Calculations with PBE in GPAW 26.7.0 were run for FeNi (P4/mmm) to find the pressure giving a density of 8.80 g/cm³, within 0.04 g/cm³. Calculations were possible only at 0, 5, 10 and 20 GPa, so the search was restricted to these settings.

At 0 GPa, the first calculation gave 8.37 g/cm³. The value at that point was too low. Since pressure raises the density, the next run used 5 GPa, which gave 8.58 g/cm³.

From the last two runs, a linear estimate placed the target near 10.2 GPa. We used the closest available setting, 10 GPa, and obtained 8.78 g/cm³. This was within the tolerance, and the search ended there.